Control of transverse strain in Cd2SeS (P-4m2) by strain along [100] under uniaxial stress

The task is to find the strain along [100] under uniaxial stress at which Cd2SeS (P-4m2) has a transverse strain of -0.7 %, to within 0.1 %. Calculations with PET-OMat-S, run in UPET, are used for this. The setting can take only the values -2, -1, +1 and +2 %, and each run uses one of these.

We begin at -2 %, which yields 0.7 %. So far the value is too high. It is known that a crystal that is stretched in one direction usually shrinks across it. The search therefore moves to +1 %, with the result -0.4 %.

A straight line through the last two points puts the target near +1.8 %. We run at +2 %, the nearest available setting, and obtain -0.7 %. This meets the target of -0.7 % within the tolerance. The search is complete.

For reference, the runs described so far are listed below in chronological order.

| strain (%) | transverse strain (%) |
|---|---|
| -2 | 0.7 |
| 1 | -0.4 |
| 2 | -0.7 |